At which share of N replaced by P does the formation energy of MgZnSi2N4 (P2_1) reach −0.6696 eV/atom, within 0.0300 eV/atom? We answer this with PBE calculations in CP2K 2026.2. Keep in mind that runs can be done at 0, 37.5, 62.5, 75 and 100 % and nowhere in between.

A first run at 75 % gives −0.4511 eV/atom. The value is too high. With only one run we cannot yet tell which direction lowers it, so a second run follows at 62.5 %: −0.4938 eV/atom. From the last two runs, a linear estimate puts the target at about 11 %. At 0 %, the nearest available setting, the result is −0.9847 eV/atom. A linear estimate from the last two runs points to about 40 %, so we run at 37.5 %, the closest setting, and get −0.6661 eV/atom. The result is within the tolerance, so no more runs are needed. The search took four runs.